### Adjustment of pressure to meet a lattice parameter a specification for La2ZnNiSb4 (P-4m2)

Target: a lattice parameter a of 4.32 Å for La2ZnNiSb4 (P-4m2), within 0.01 Å. The setting varied is pressure, and the lattice parameter a is calculated with PBE using SIESTA 5.4.2. Only the following settings can be checked: 0, 2, 4 and 8 GPa.

First, at 0 GPa: 4.38 Å.

So far the value is too high, and pressure usually shortens the lattice parameters. On that basis 4 GPa is next. Outcome: 4.32 Å.

This lies within tolerance of the target of 4.32 Å, and the search ends after two runs.